Target: a density of 2.32 g/cm³ within 0.01 g/cm³ for AlP (zinc blende). Variable: biaxial strain in the (001) plane. Calculations: PBE, SIESTA. Given: calculations can be carried out at -2, -1, 0, +1 and +2 % and at no intermediate or further setting.

The first run is at +2 % and gives 2.23 g/cm³. The value so far is too low. Since stretching a crystal usually lowers its density, the next setting is +1 %, on the side this indicates. It gives 2.25 g/cm³. The last two runs, joined by a straight line, put the target near -2.5 %. Run at -2 %, the closest available: 2.32 g/cm³. The result lies within the tolerance around the target 2.32 g/cm³. The search stops after three runs.

Summary of runs in the sequence carried out:

```
strain (%)  density (g/cm³)
2                      2.23
1                      2.25
-2                     2.32
```